**Biaxial strain in the (001) plane as a control on the band gap of TaV2SbO10 (P4)**

For TaV2SbO10 (P4), the question is which biaxial strain in the (001) plane yields a band gap of 1.54 eV within 0.01 eV. Calculations with PBEsol, carried out in VASP, provide the answer. Calculations are available only at the following settings: -1.6, -0.8, 0, +0.8 and +1.6 %.

A first calculation at +1.6 % gives a value of 1.41 eV.

A value that is too low at the very end of the range leaves only one direction open. The search accordingly moves to 0 %, where the result is 1.50 eV.

Fitting a straight line to the last two results gives an estimate of about -0.71 %. The nearest available choice is -0.8 %, where the calculation returns 1.54 eV.

With the result now inside the tolerance, the search ends. It required three runs in all.

The runs discussed so far are gathered below, arranged in the sequence in which they were performed.

```
strain (%)  band gap (eV)
1.6                  1.41
0                    1.50
-0.8                 1.54
```